**Selection of films with (010) faces with a given density of states near the Fermi level**

Among 9 films with (010) faces, a crystal with a density of states near the Fermi level within 0.04 states/eV per atom of 0.59 states/eV per atom is sought. Each candidate is calculated in turn with PBE, using Quantum ESPRESSO.

The following table gives each candidate with its mean nearest-neighbour distance, taken from earlier calculations.

```
candidate     crystal structure    film  mean nearest-neighbour distance (Å)
NbW2(010)                  Cmmm   4.5 Å                                 2.63
Nb5VN3(010)                  Cm   9.1 Å                                 2.06
Ta3CN2(010)                Amm2  18.5 Å                                 2.08
CoPdAs(010)                Pnma   7.4 Å                                 2.38
GeSn(010)                  Fmmm   8.2 Å                                 2.72
B3PN2(010)                   Cm   4.0 Å                                 1.47
NiSi(010)                  Pmmn   8.2 Å                                 2.32
VPt2(010)                  Immm   7.6 Å                                 2.65
ZrTa2C3(010)               Immm   6.8 Å                                 2.20
```

The choice is guided by earlier results for films with (010) faces, in which a larger mean nearest-neighbour distance mostly coincides with a higher density of states near the Fermi level. For the first candidate, NbW2(010), the density of states near the Fermi level comes out as 1.11 states/eV per atom. The value is too high, so we turn to Nb5VN3(010), whose mean nearest-neighbour distance is smaller at 2.06 Å. Its result is 0.77 states/eV per atom. Being above the target, this calls for a smaller mean nearest-neighbour distance. B3PN2(010), at 1.47 Å, gives 0.12 states/eV per atom. The search produced no match. Its rule and the results obtained narrow the required mean nearest-neighbour distance to between 1.47 Å and 2.06 Å, and no candidate still untested lies in that range. Of the crystals computed, Nb5VN3(010) gave the closest value, 0.77 states/eV per atom.